The task is to find, among 12 crystals of space group Cmmm that contain molybdenum, one with a density of 9.8 g/cm³ within 0.2 g/cm³. Candidates are calculated one after another using PET-MAD-S 1.6 in UPET 0.3.1.

Each candidate is listed below together with its mean atomic mass, which is known in advance.

| candidate | mean atomic mass (u) |
|---|---|
| W2MoO9 | 50.64 |
| CrMo | 73.97 |
| Cr2MoO9 | 28.66 |
| W2MoSe9 | 97.86 |
| TiMo | 71.91 |
| MoSeO6 | 33.86 |
| MoSiGe | 65.55 |
| NbMo5 | 95.44 |
| W2MoS9 | 62.68 |
| WMoSi4 | 65.36 |
| Nb2WMo | 116.40 |
| WMoS4 | 68.01 |

Earlier results for crystals of space group Cmmm that contain molybdenum show that those with a higher mean atomic mass mostly have a higher density, and we use this to guide the choice.

The first candidate is MoSiGe, whose density comes out at 7.7 g/cm³. The result is below the target, so we move to a crystal with a higher mean atomic mass. We choose NbMo5 (95.44 u), which gives 9.8 g/cm³. This crystal meets the requirement, so no further candidates need to be checked.